# Tuning the density of SrSc2NbO6 (R32) through the pressure

The task is to find the pressure at which SrSc2NbO6 (R32) has a density of 4.61 g/cm³, to within 0.01 g/cm³, using calculations with PET-OMat-S in UPET 0.3.1. For this task, the runs have been set up at 0, 1.5, 3, 4.5 and 6 GPa and at no other settings.

As a starting point we take 3 GPa, and the result is 4.73 g/cm³. Since the value is too high and pressure raises the density, there is no need to test settings on the other side. The next run, at 0 GPa, produces 4.61 g/cm³. This lies within the tolerance of the target, so the search ends here.